### Solution: picking one of the crystals of space group Pmn2_1 that contain arsenic with a set density

Problem: which of 13 crystals of space group Pmn2_1 that contain arsenic has a density of 7.9 g/cm³, within 0.2 g/cm³? The density is calculated with MACE-MPA-0 in MACE, one candidate at a time.

The mean atomic mass of each candidate is already known:

| candidate | mean atomic mass (u) |
|---|---|
| FeSbAs | 84 |
| VCoAs2 | 65 |
| OsAsP | 99 |
| AlNi2As | 55 |
| GaNi2As | 66 |
| CuAgAs2S2 | 64 |
| AlInAsP | 62 |
| ZrHfAs4 | 95 |
| InNi2As | 77 |
| RuAsP | 69 |
| AlNiPtAs | 89 |
| VFeAs2 | 64 |
| GaInAs2 | 84 |

Earlier results for crystals of space group Pmn2_1 that contain arsenic show that those with a higher mean atomic mass mostly have a higher density. This guides the choice of the next candidate.

The first candidate is VFeAs2, with a density of 7.3 g/cm³. Since the value is too low, the search moves to a higher mean atomic mass. The choice is GaNi2As (66 u), which gives 7.8 g/cm³. That matches the target of 7.9 g/cm³, and the search stops after two runs.